# Finding a specified maximum zone-centre phonon frequency without LO shift among crystals that contain aluminium

The question is which of 9 crystals that contain aluminium has a maximum zone-centre phonon frequency without LO shift of 275.89 cm⁻¹, within 8.00 cm⁻¹. We calculate the maximum zone-centre phonon frequency without LO shift for one candidate at a time, with PBE+D3 in CP2K.

The table below lists the mean nearest-neighbour distance of each candidate, known from earlier calculations.

```
candidate,structure,mean nearest-neighbour distance (Å)
GaAlAs2,P3m1,2.4721
GaAlN2,P3m1,1.9129
AlGaBi2,P3m1,2.7743
GaAlSb2,P3m1,2.6804
AlGaBi2,P-4m2,2.7673
Al2SeS,P-6m2,2.3909
Al2SbP,R3m,2.4535
Al2SbAs,P-4m2,2.5485
GaAlP2,P3m1,2.3727
```

To guide the choice, we rely on a trend seen in earlier results for crystals that contain aluminium: where the mean nearest-neighbour distance is larger, the maximum zone-centre phonon frequency without LO shift is mostly lower.

For Al2SbAs, the first candidate, the maximum zone-centre phonon frequency without LO shift is 356.80 cm⁻¹. Too high. The next candidate should have a larger mean nearest-neighbour distance, so we take GaAlSb2, whose mean nearest-neighbour distance is 2.6804 Å. Result: 312.87 cm⁻¹. Since we are above the target, we move to a larger mean nearest-neighbour distance. AlGaBi2 (P-4m2), at 2.7673 Å, gives 278.86 cm⁻¹. The search ends with AlGaBi2 (P-4m2), whose value of 278.86 cm⁻¹ meets the target of 275.89 cm⁻¹, after three runs.